Suppose we need a volume per atom of 9.5 Å³, within 0.2 Å³, and have 12 crystals that contain manganese to choose from. Using PBE in Quantum ESPRESSO 7.5, we calculate the volume per atom of one candidate after another.

Each candidate's mean atomic mass is already available:

| candidate | mean atomic mass (u) |
|---|---|
| MnFeCoPt (P4mm) | 91.20 |
| MnMoO4 (Cmmm) | 35.81 |
| MnCdO2 (Pmmm) | 49.84 |
| MnGa (CsCl type) | 62.33 |
| MnSe (rock salt) | 66.95 |
| MnAu2 (I4/mmm) | 149.63 |
| Mn3Co2Ni (P-3m1) | 56.90 |
| Mn3ZnN (Pm-3m) | 48.84 |
| Mn3Al3Rh2 (P-6m2) | 56.45 |
| MnFeCoNi5 (P4/mmm) | 57.90 |
| MnAl4Au (I422) | 59.97 |
| MnNi6O8 (R-3m) | 35.67 |

In earlier results for crystals that contain manganese, the volume per atom mostly rises with the mean atomic mass, so a higher mean atomic mass points to a larger volume per atom. This guides our choice.

1. Candidate one is Mn3Co2Ni, and its volume per atom is 11.9 Å³.
2. This lies above the target. A crystal with a lower mean atomic mass comes next, namely MnNi6O8 (35.67 u), and the result is 9.6 Å³.

This crystal meets the target within the tolerance, and the search ends after two runs.